### Biaxial strain in its plane required for a given film height of AlPd4RuI2 (single layer)

At what biaxial strain in its plane does AlPd4RuI2 (single layer) have a film height of 7.44 Å, within 0.02 Å? Calculations with PBEsol in SIESTA answer this. The data cover the settings 0, +1, +2 and +3 % and no others.

The first run, at 0 %, gives 7.68 Å.

Too high a value at the very first setting, which lies at one end of the range, leaves settings on one side only. Of these, +1 % is tried next and gives 7.59 Å.

On a straight line through the previous two results the target falls at about +2.7 %. Running at +3 %, the nearest setting, gives 7.41 Å.

Between +1 % and +3 % the target must be crossed. At +2 %, in that interval, the result is 7.50 Å.

No setting meets the target. Neighbouring settings +2 % and +3 % give results on either side of 7.44 Å, both outside the tolerance. Of the two, +3 % comes closest with 7.41 Å, and a linear interpolation places the target at about +2.7 %.